The density of states near the Fermi level of Fe4Ni3 (Immm) should come to 0.781 states/eV per atom (tolerance 0.005 states/eV per atom). The biaxial strain in the (001) plane is varied, and each setting is calculated with PBEsol in VASP 6.6.1. The available settings are -3.6, -2.4, -1.2 and 0 %, and no others can be run.

First run at 0 %: 0.733 states/eV per atom. With the first run at the end of the range and the result too low, the search can only go one way. -1.2 % comes next and gives 0.743 states/eV per atom. The step helped but fell short. Next is -3.6 %, with 0.840 states/eV per atom. On a linear estimate the target lies at about -2.1 %. The closest setting that can be run is -2.4 %: 0.780 states/eV per atom. Target reached, and the search ends after four runs.

For reference, here is the full list of runs so far, oldest first.

```
strain (%)  DOS within 0.2 eV of the Fermi level (states/eV per atom)
0                                                               0.733
-1.2                                                            0.743
-3.6                                                            0.840
-2.4                                                            0.780
```